**Screening crystals that contain oxygen by density**

We calculate the density of 13 crystals that contain oxygen one after the other with PBEsol in GPAW, until a value lies within 0.100 g/cm³ of 5.631 g/cm³. Known values of mean atomic mass for all candidates:

```
candidate           mean atomic mass (u)
HfSiGe2O8 (Immm)                      40
SrSc2TiO6 (P4/mmm)                    32
PbO (NiAs type)                      112
SrHfTiPbO6 (Pmm2)                     62
KNaNbBiO6 (F-43m)                     46
Sr3Sc2HfO9 (P-3m1)                    45
HfSiSn2O8 (Pmmm)                      48
CdCO (I2_12_12_1)                     47
Cu3AgO2 (R-3m)                        55
LaAl2BiO6 (Fm-3m)                     50
AlAgGe2O6 (R-3)                       38
Ba3MgSn4O12 (Pmm2)                    55
Cs2O (Pnma)                           94
```

For crystals that contain oxygen, earlier results indicate that the density is mostly higher where the mean atomic mass is higher. The choice of candidates follows this trend.

The search begins with LaAl2BiO6, which gives 7.707 g/cm³.

To bring the value down, SrSc2TiO6 is chosen for its lower mean atomic mass of 32 u. It yields 4.321 g/cm³.

Too low. Next is CdCO, whose mean atomic mass is higher at 47 u. Result: 4.570 g/cm³.

The result falls short of the target. Moving to a higher mean atomic mass, we take HfSiSn2O8 (48 u), which gives 7.012 g/cm³.

With four runs completed, the results and the guiding rule narrow the mean atomic mass of the wanted crystal to the range from 47 u to 48 u. The candidate list contains no untried crystal in this range, so the search ends here. The nearest result was 4.570 g/cm³, for CdCO.